At what biaxial strain in the (001) plane does the minimum direct gap of Sr2Sb2S3O2 (C2/m) reach 0.97 eV, to within 0.01 eV? In this example we answer that question with PBEsol+D3 calculations in SIESTA. You cannot pick any setting you like, though. A run can be carried out at -2.4, -1.2, 0, +1.2 and +2.4 % only.

Our first calculation is at +1.2 %. The result is 1.01 eV. That is too high, and a single run cannot tell us which way to go, so we make a second run at +2.4 %. It gives 0.97 eV. That is close enough to the target of 0.97 eV, and we can stop.